To find the biaxial strain in its plane at which ZrSeS (single layer) has an effective electron mass of 0.42 mₑ (within 0.01 mₑ), I did a series of PBEsol runs with FLEUR MaX-R8.1. The set-up only allows runs at 0, +1, +2 and +3 %, so I can't check any intermediate values.

The first run, at 0 %, gave 0.39 mₑ.
The first run used a setting at one end of the range, and its result was too low. That leaves only the settings on one side, so I tried +2 % next, which gave 0.47 mₑ.
Drawing a straight line through the last two results gives about +0.7 % for the target. The closest setting I could use was +1 %, and there the result was 0.43 mₑ.
That falls within the tolerance, so no further runs were needed.

For reference, here are all the runs described above, in the order I did them.

| strain (%) | electron mass (mₑ) |
|---|---|
| 0 | 0.39 |
| 2 | 0.47 |
| 1 | 0.43 |